# A screen of crystals that contain nitrogen by minimum direct gap

Out of 12 crystals that contain nitrogen, which one has a minimum direct gap of 4.067 eV (within 0.200 eV)? To find out, we calculated the minimum direct gap for the candidates one after the other, using AM05 in VASP. Here is the mean atomic mass of each candidate, which is known before the search starts.

```
candidate          mean atomic mass (u)
BN (zinc blende)                   12.4
B3P2N (Imm2)                       18.1
Ca3SbN (Pm-3m)                     51.2
BNO4 (I-4)                         14.8
AlGa2N3 (P3m1)                     34.7
GaN (zinc blende)                  41.9
Sc2AlInN4 (Cmmm)                   36.0
Y4GaN5 (R-3m)                      49.5
YAl4BN6 (P3m1)                     24.3
Y3GaN4 (P-43m)                     49.1
SiGeN2O (Cm)                       28.9
AlN (zinc blende)                  20.5
```

Earlier results for crystals that contain nitrogen show that those with a higher mean atomic mass mostly have a smaller minimum direct gap. We used this to guide which candidate to try. We started with Y3GaN4, which gives 0.415 eV. The result is too low. AlGa2N3, with a mean atomic mass of 34.7 u, is a candidate with a lower mean atomic mass, and it gives 2.393 eV. Drawing a straight line through the two latest results, we expect the target near a mean atomic mass of 22.5 u. The closest remaining candidate is YAl4BN6 at 24.3 u, which gives 2.091 eV. The result for YAl4BN6 is further from the target than before, which the rule of thumb did not predict. The mean atomic mass is only part of the story, and the search goes on. Since the result is below the target, we pick BNO4 with its lower mean atomic mass of 14.8 u. That gives 6.577 eV. A straight line through the last two results puts the target at a mean atomic mass of about 20.1 u. Of the candidates left, AlN comes nearest (20.5 u), and it gives 4.130 eV. This crystal fits the target of 4.067 eV, and the search ends after five runs.